Here the search runs over 12 sheets that contain bismuth. The aim is a minimum direct gap of 0.74 eV, within 0.02 eV, and each candidate is calculated separately with r2SCAN+D3(BJ) in the unnamed plane-wave code.

The following table gives, for each candidate, the mean nearest-neighbour distance obtained in earlier calculations.

```
candidate             form  mean nearest-neighbour distance (Å)
BiSbTe3       single layer                                 3.05
Bi4Sb2Te9         2 layers                                 3.05
InBiTe3       single layer                                 3.00
Bi2Se3        single layer                                 2.77
Bi2Te3            3 layers                                 3.10
LuBiS2O       single layer                                 2.44
In2Bi2Sb2Te9  single layer                                 2.97
SiBiTe3           3 layers                                 2.61
Bi3SbTe6          2 layers                                 3.05
BiSb5Te9      single layer                                 3.02
Bi2S2O        single layer                                 2.49
GaBiTe3       single layer                                 2.91
```

The choice is guided by what earlier results show for sheets that contain bismuth: a larger mean nearest-neighbour distance usually comes with a smaller minimum direct gap. The search starts with LuBiS2O. Its minimum direct gap is 0.99 eV. Too high. Following the rule of thumb, we choose SiBiTe3, whose mean nearest-neighbour distance of 2.61 Å is larger, and find 1.32 eV. Contrary to the rule of thumb, SiBiTe3 lies further from the target. Evidently the mean nearest-neighbour distance is not the whole story, and we continue. To bring the value down, we move to a larger mean nearest-neighbour distance and take Bi2Te3, at 3.10 Å. The calculation gives 0.74 eV. This crystal satisfies the search, which ends here after three runs.